Calculations at the MACE-MPA-0 level in MACE are used here to find at which pressure the density of SnPbB12 (P4/mmm) equals 5.38 g/cm³, within 0.02 g/cm³. The available settings are 0, 3, 6 and 12 GPa, and runs at settings in between are not possible.

The search begins at 0 GPa, which gives 5.18 g/cm³. At present the value is too low. Physics tells us that pressure raises the density, so 3 GPa comes next. Its result is 5.28 g/cm³. Using a straight line through the two latest results gives about 6.0 GPa, and the run at 6 GPa, the nearest setting, gives 5.37 g/cm³. With this result inside the tolerance, no further runs are needed.